The question considered here is at which biaxial strain in the (0001) plane the Fermi velocity of NbS2 (CdI2 type) reaches 4.590 ×10⁵ m/s, to within 0.040 ×10⁵ m/s. It is answered by calculations with LDA in ABINIT 10.8.3. The crystal structures had previously been relaxed with PBE+D3(BJ), and these calculations were made on the relaxed structures. The available settings are restricted to 0, +1, +2 and +3 %, and no intermediate values can be computed.

The first run, at 0 %, gives 4.908 ×10⁵ m/s. The first run used a setting at one end of the available range, and its result was too high. Only settings on one side therefore remain, and the next run uses +2 %, which gives 4.352 ×10⁵ m/s. A linear estimate from the last two results places the target near +1.1 %. The run is therefore made at +1 %, the closest setting available, and yields 4.596 ×10⁵ m/s. This result agrees with the target of 4.590 ×10⁵ m/s within the tolerance, and the search ends after three runs.